**The Debye temperature of crystals of space group P-42_1m: a search for a target value**

Among 8 crystals of space group P-42_1m, we look for a Debye temperature of 532.2 K. Anything within 10.0 K will do. The Debye temperature comes from SevenNet-0 calculations in SevenNet 0.13.0, done for one candidate after another.

Earlier calculations give the mean nearest-neighbour distance of each candidate. They are listed below.

| candidate | mean nearest-neighbour distance (Å) |
|---|---|
| Y2Si3As4O3 | 2.0697 |
| Y2Si3P4O3 | 2.0122 |
| MgTa2O6 | 1.9387 |
| TlBiF4 | 2.3237 |
| TiSiO4 | 1.8162 |
| HfGeO4 | 1.9495 |
| MgSb2O6 | 1.9620 |
| VGeO4 | 1.9175 |

For crystals of space group P-42_1m, past results show a trend. When the mean nearest-neighbour distance is larger, the Debye temperature is mostly lower. We let this guide the search.

1. We begin with Y2Si3P4O3. Its calculated Debye temperature is 371.0 K.
2. To bring the value up, the next candidate has a smaller mean nearest-neighbour distance: VGeO4 (1.9175 Å). The result is 606.8 K.
3. Fit a straight line to the last two points. The target falls at a mean nearest-neighbour distance of roughly 1.9475 Å. We pick HfGeO4 (1.9495 Å), the nearest one left. We get 532.3 K.

This crystal meets the target, 532.2 K, and we stop after three runs.